At which strain along [001] under uniaxial stress does the mean nearest-neighbour distance of La3Al3N2O6 (Cm) reach 1.932 Å, within 0.001 Å? This was determined by PET-OMat-S calculations in UPET. Results can be obtained at -2.4, -1.2, 0, +1.2 and +2.4 %, but not at intermediate or further settings.

Starting at +1.2 %, the calculation returns 1.930 Å. So far the value is too low. It is known that stretching a crystal usually moves its atoms apart. The search therefore continues with +2.4 %, and the result is 1.932 Å. This value meets the target within the tolerance, and the search is therefore complete.